**The band gap of crystals that contain silicon and the closest match to a target**

Which of 13 crystals that contain silicon has a band gap of 1.170 eV, within 0.200 eV? The band gap is calculated with PW91 in SIESTA, one candidate at a time. Relaxation of the crystal structures was done first, with PBE. For each candidate, the mean atomic mass is already available:

```
candidate      structure  mean atomic mass (u)
SiGeSnN4              Cm                  39.4
Zr2HfSiO8           Amm2                  43.1
Ni2SiGe             P2_1                  54.5
PdPtSi             I-4m2                 109.9
HfFe6Si6          P6/mmm                  52.5
SiGeO4             F-43m                  27.5
NiSi               P2_13                  43.4
CaSc2Si2O8         P-3c1                  24.2
TaNbSiC           P4/mmm                  78.5
La2FeSiO6            P-1                  45.8
Co3NiSi8           Pm-3m                  38.3
HfPtSi      half-Heusler                 133.9
SiC               P6_3mc                  20.0
```

Earlier results for crystals that contain silicon show that those with a higher mean atomic mass mostly have a smaller band gap. This guides the choice among the candidates. The calculation for Ni2SiGe comes first and yields 0.000 eV. Since the value lies below the target, SiGeO4 is chosen next for its lower mean atomic mass of 27.5 u. It yields 3.993 eV. A straight line through the two latest results gives about 46.6 u for the mean atomic mass. The nearest candidate left, La2FeSiO6 at 45.8 u, gives 0.169 eV. The last two results, joined by a straight line, call for a mean atomic mass near 41.0 u. Among those left, SiGeSnN4 (39.4 u) is closest. It gives 1.091 eV. Its result meets the target of 1.170 eV within the tolerance, and the search among the crystals ends.